For Li3Sb (Fm-3m), the strain along [111] under uniaxial stress is varied until the minimum optical phonon frequency comes to 180.1 cm⁻¹, within 0.2 cm⁻¹. The calculations use PBEsol in GPAW. Calculations are limited to -1, -0.5, 0, +0.5 and +1 %.

At 0 %, the result is 179.3 cm⁻¹.

This is under the target. A second point is needed to see which way to move, so the next run is at +0.5 %: 174.0 cm⁻¹.

Wrong direction. The next run, at -0.5 %, lies on the opposite side and yields 179.7 cm⁻¹.

Moving further the same way, to -1 %, gives 180.1 cm⁻¹.

That meets the target of 180.1 cm⁻¹. Search complete.